The task is to find an ionisation energy of 4.66 eV, within 0.20 eV, among 11 films with (100) faces. Candidates are calculated one at a time using PBEsol in SIESTA.

Below is the mean nearest-neighbour distance of each candidate, as obtained in earlier calculations.

```
candidate      crystal structure                    film  mean nearest-neighbour distance (Å)
MgF2(100)                 rutile                   9.3 Å                                 1.97
YClO(100)                 P4/nmm                   7.8 Å                                 2.38
In2BAsP2(100)              I-4m2                   3.8 Å                                 2.24
SnO2(100)                   Pbcn                   7.2 Å                                 2.04
Li4AgCl5(100)             I4/mmm                   5.6 Å                                 2.53
SiO2(100)                 rutile                   4.2 Å                                 1.71
SnPbSe2(100)              P4/nmm                   4.3 Å                                 2.82
MgZnF4(100)              P-42_1m                   9.5 Å                                 1.98
Cd2TeSe(100)              P4/nmm                   4.2 Å                                 2.70
HfO2(100)                      –  9 Å, Hf at the surface                                 2.05
ZrHfO4(100)                I-4m2                   4.0 Å                                 1.99
```

For films with (100) faces, earlier results link a larger mean nearest-neighbour distance to a lower ionisation energy in most cases. Candidates are picked with this in mind. The first result, for SiO2(100), is 8.84 eV. Since the value is above the target, we turn to YClO(100), with a larger mean nearest-neighbour distance of 2.38 Å. It returns 5.95 eV. The straight line through the last two results reaches the target at a mean nearest-neighbour distance of about 2.68 Å. Next is Cd2TeSe(100), whose mean nearest-neighbour distance of 2.70 Å is nearest, and the result is 4.70 eV. This crystal falls within the tolerance and is therefore the match. The search took three runs.